The goal was to find, among 12 films that contain fluorine, a crystal with a work function of 7.61 eV, give or take 0.10 eV. Candidates were calculated one by one with PBEsol in VASP 6.6.1. For each candidate, the mean nearest-neighbour distance was known from previous calculations. These values are collected in the following table.

```
candidate,crystal structure,film,mean nearest-neighbour distance (Å)
Li2AgF6(100),P4_2/mnm,7.1 Å,1.89
CdCoF4(010),Cmmm,13.9 Å,2.06
NbSbF(11-20),R3m,6.1 Å,2.30
ZnCdNF(11-20),P3m1,10.2 Å,2.05
LiAgF2(10-10),R-3m,3.4 Å,1.91
K2PdF4(001),I4/mmm,12.8 Å,2.26
Ag2F(11-20),CdI2 type,4.4 Å,2.39
BaAgF6(11-20),R-3m,7.5 Å,2.08
CuF2(010),P2_1/c,7.0 Å,1.89
MgFeF4(100),Cmmm,10.0 Å,1.98
Cd2NF(11-20),R-3m,3.5 Å,2.21
TiOF(0001),R-3m,5.8 Å,2.08
```

The choice of candidates drew on a pattern seen earlier in films that contain fluorine: where the mean nearest-neighbour distance was larger, the work function was mostly smaller. The calculation for Ag2F(11-20), the first candidate, gave 4.48 eV. With the result too low, the next pick was BaAgF6(11-20), whose mean nearest-neighbour distance was smaller at 2.08 Å. It gave 7.64 eV. The match was close enough to 7.61 eV, and the search among the crystals ended with this one.